### Finding a crystal with a set mean nearest-neighbour distance among crystals of space group Fm-3m

The question is which of 10 crystals of space group Fm-3m has a mean nearest-neighbour distance of 2.163 Å, within 0.020 Å. The mean nearest-neighbour distance is calculated with r2SCAN+D3(BJ)-ATM in the unnamed plane-wave code, one candidate at a time. The mean atomic mass is available for all candidates. The table shows it.

| candidate | mean atomic mass (u) |
|---|---|
| AlCu7 | 59 |
| Sr2HfGeO6 | 52 |
| Sr2NbGaO6 | 43 |
| Cs2SeBr6 | 92 |
| K2NaAlF6 | 24 |
| Sr2NbAlO6 | 39 |
| Sr2HfSnO6 | 57 |
| Ba2HfTiO6 | 60 |
| K2TaNbO6 | 45 |
| Sr2HfSiO6 | 48 |

For crystals of space group Fm-3m, earlier results link the mean atomic mass to the mean nearest-neighbour distance. A higher mean atomic mass mostly means a larger mean nearest-neighbour distance. Candidates are chosen accordingly.

The first calculation is for K2NaAlF6. The result is 2.059 Å.

Too low. The next pick is Sr2NbAlO6, whose mean atomic mass is higher, at 39 u. It gives 2.082 Å.

The last two results define a straight line. It reaches the target near a mean atomic mass of 92 u. Cs2SeBr6 is the nearest candidate left, at 92 u. It gives 2.863 Å.

The last result is too high. A crystal with a lower mean atomic mass is next. This is K2TaNbO6, with a mean atomic mass of 45 u. It gives 2.157 Å.

This crystal matches the target of 2.163 Å. The search is complete after four runs.